**Looking among crystals with the Heusler structure for one with the wanted Debye temperature**

Among 9 crystals with the Heusler structure, I looked for one with a Debye temperature of 288.32 K to within 3.00 K. The calculations were done with LDA in GPAW 26.7.0, one candidate at a time.

Here is the mean nearest-neighbour distance of each candidate, as known from earlier calculations:

| candidate | mean nearest-neighbour distance (Å) |
|---|---|
| ScInCu2 | 2.70 |
| TiTaMo2 | 2.72 |
| MgNi2Sn | 2.60 |
| ScGaCu2 | 2.61 |
| TiTaNb2 | 2.79 |
| LuTiRu2 | 2.71 |
| ScAlCu2 | 2.62 |
| ZrZnCu2 | 2.62 |
| Ti2MnCr | 2.54 |

The choice was guided by earlier results for crystals with the Heusler structure, where those with a larger mean nearest-neighbour distance mostly had a lower Debye temperature.

The first calculation, for ScAlCu2, gave 431.30 K.

That is too high, so the next candidate has a larger mean nearest-neighbour distance: TiTaNb2, with 2.79 Å. It gave 211.81 K.

A straight line through the last two results puts the target at a mean nearest-neighbour distance of about 2.73 Å. Of the candidates left, TiTaMo2 comes nearest, at 2.72 Å, and it gave 288.00 K.

That matches the target of 288.32 K within the tolerance, so this is the crystal I was looking for. It took three runs to find it.